Among 12 crystals that contain tellurium, we look for a mean nearest-neighbour distance of 2.76 Å, to within 0.02 Å, running PET-OMat-S in UPET 0.3.1 for one candidate after another.

Listed below: the known mean atomic mass of all candidates.

| candidate | structure | mean atomic mass (u) |
|---|---|---|
| Ni5Te8 | P-3m1 | 101.1 |
| TiMoSnTe6 | Cm | 114.2 |
| MnCu2SnTe4 | I-42m | 101.4 |
| Mg2Zn2Te3S | Pmm2 | 74.3 |
| Mn2TeS | R-3m | 67.4 |
| Mg3HgTe3S | P3m1 | 86.0 |
| Ga2CoTe4 | P-42m | 101.3 |
| Zn2Sn2TeSe3 | Pmmm | 91.6 |
| ScGeBiTe4 | Cmme | 119.6 |
| ZnCdHgTe3 | Cm | 126.9 |
| Ba2ZrTe4 | I4/mmm | 125.2 |
| Sn3TeSe2 | I4/mmm | 106.9 |

For crystals that contain tellurium, a higher mean atomic mass has mostly gone with a larger mean nearest-neighbour distance in earlier results. The choice is guided by that.

A first calculation, for Ga2CoTe4, returns 2.61 Å.

With the value too low, TiMoSnTe6 is tried next for its higher mean atomic mass of 114.2 u. Result: 2.77 Å.

The search ends here, after two runs: this crystal meets the target, 2.76 Å.